Finding the pressure that gives Hg2PbP2 (P-4m2) a target lattice parameter c

We search for the pressure that brings the lattice parameter c of Hg2PbP2 (P-4m2) to 7.819 Å within 0.007 Å, using PBE in VASP. Runs are available at 0, 1.5, 3 and 6 GPa and at no other setting.

The first run, at 3 GPa, gives 7.789 Å. With the value too low, the study turns to the side that the physics favours, because pressure usually shortens the lattice parameters. It runs 0 GPa and obtains 7.843 Å. From the last two runs, a linear estimate puts the target at about 1.3 GPa. The run at 1.5 GPa, the nearest available setting, returns 7.818 Å. This is within the tolerance, so the search ends.

All runs described so far appear below, listed in the order of execution.

<table>
<tr><th>pressure (GPa)</th><th>c (Å)</th></tr>
<tr><td>3</td><td>7.789</td></tr>
<tr><td>0</td><td>7.843</td></tr>
<tr><td>1.5</td><td>7.818</td></tr>
</table>